The following runs, performed with PET-OMAD-S in UPET 0.3.1, seek the share of Zn replaced by Be that brings the heat capacity at 300 K of ZnS (zinc blende) to 21.5 J/(K·mol of atoms), with a tolerance of 0.2 J/(K·mol of atoms). Calculations are available only at the following settings: 0, 25, 50, 75 and 100 %.

The initial setting is 0 %, and the corresponding result is 22.6 J/(K·mol of atoms). At the extreme setting used first, the value was too high. This leaves only the settings on one side to be tried. The run at 50 % gives 20.6 J/(K·mol of atoms).

The straight line defined by the last two runs meets the target at approximately 28 %. The next run is therefore made at 25 %, the nearest available setting, giving 21.6 J/(K·mol of atoms). With this result inside the tolerance, the search is complete after three runs.

A complete list of the runs, arranged in the order in which they were made, is given in the table below.

| share replaced (%) | isobaric heat capacity at 300 K (J/(K·mol of atoms)) |
|---|---|
| 0 | 22.6 |
| 50 | 20.6 |
| 25 | 21.6 |